Finding which of the 10 films with (100) faces has an ionisation energy of 5.86 eV, within 0.04 eV, meant calculating the candidates one after the other, which I did with PBEsol in Quantum ESPRESSO. Earlier calculations give the mean nearest-neighbour distance for every candidate, and I have collected these in the following table.

| candidate | crystal structure | film | mean nearest-neighbour distance (Å) |
|---|---|---|---|
| HfO2(100) | rutile | 12.0 Å | 2.022 |
| YOF(100) | P4/nmm | 9.5 Å | 2.226 |
| Al2B3N5(100) | C2 | 6.3 Å | 1.534 |
| KLaC2O6(100) | Pmn2_1 | 5.1 Å | 1.514 |
| ZnCdO2(100) | Pmn2_1 | 6.8 Å | 1.963 |
| Zn5TeS4(100) | I-4m2 | 5.9 Å | 2.309 |
| BaPbO3(100) | I4/mcm | 6.0 Å | 2.196 |
| Sr2CN2Cl2(100) | C2/m | 4.8 Å | 2.004 |
| BaLiTeF(100) | P4/nmm | 4.5 Å | 2.575 |
| GaIn2As3(100) | I-4m2 | 8.4 Å | 2.539 |

Among films with (100) faces, a larger mean nearest-neighbour distance has mostly gone with a lower ionisation energy in earlier results, which helped decide which candidate to try. The search began with Sr2CN2Cl2(100), at 5.24 eV. This was too low, which called for a smaller mean nearest-neighbour distance. I chose ZnCdO2(100) at 1.963 Å, and the result was 5.90 eV. That makes this crystal the one being looked for, and the search stops here.